# Adjusting the volume per atom to set the pressure of ZrB (rock salt)

The task here is to find the volume per atom at which the pressure of ZrB (rock salt) comes to 46.5 GPa, within 1.0 GPa. We answer it by calculation with PBE0 in VASP. Only a discrete set of settings can be examined here, namely 12.065, 12.568, 12.819 and 13.322 Å³.

The search starts at 13.322 Å³, where the calculation gives 18.4 GPa. The value so far is too low. Since a smaller volume means a higher pressure, the next setting lies on the side that corrects this, and it is 12.819 Å³. It gives 28.2 GPa.

A straight line through the last two points meets the target at about 11.88 Å³. The nearest available setting, 12.065 Å³, yields 46.5 GPa. The target of 46.5 GPa is thus met within the tolerance, and the search ends.

It is useful to see the whole sequence at once, and the table below gives each run in the order in which it was made.

```
volume per atom (Å³)  pressure (GPa)
13.322                          18.4
12.819                          28.2
12.065                          46.5
```